Screening crystals of space group P-43m by density

The task is to find which of 9 crystals of space group P-43m has a density of 4.102 g/cm³, within 0.100 g/cm³. The density is calculated for one candidate at a time, with PBEsol+D3(BJ) in SIESTA. The mean atomic mass of every candidate is already known. It is listed below.

| candidate | mean atomic mass (u) |
|---|---|
| Zn3CdTe4 | 102.4 |
| Ga3AlAs4 | 67.0 |
| MgZn3O4 | 35.6 |
| Au4SO | 139.3 |
| Cs4SeS4 | 82.1 |
| Na5Li3Te4 | 53.8 |
| Mg3ZnO4 | 25.3 |
| Si3SnC4 | 31.4 |
| Mg3CdS4 | 39.2 |

Among crystals of space group P-43m, a higher mean atomic mass mostly goes with a higher density. Earlier results show this. The choice of candidate follows from it.

The search starts with Mg3CdS4. The result is 2.839 g/cm³. That is too low. The next candidate has a higher mean atomic mass. It is Na5Li3Te4, with a mean atomic mass of 53.8 u. It gives 3.314 g/cm³. The last two results define a straight line. It reaches the target at a mean atomic mass of roughly 78.0 u. Cs4SeS4, at 82.1 u, is the nearest remaining crystal. It yields 3.911 g/cm³. A linear estimate from the last two results points to a mean atomic mass near 91.2 u. The closest candidate left is Zn3CdTe4, with 102.4 u. Its result is 5.844 g/cm³. In total, four runs were made. None produced the wanted crystal. Judging by the results and the guiding rule, the mean atomic mass sought lies between 82.1 u and 102.4 u. No remaining candidate has a mean atomic mass in that span. The closest value, 3.911 g/cm³, belongs to Cs4SeS4.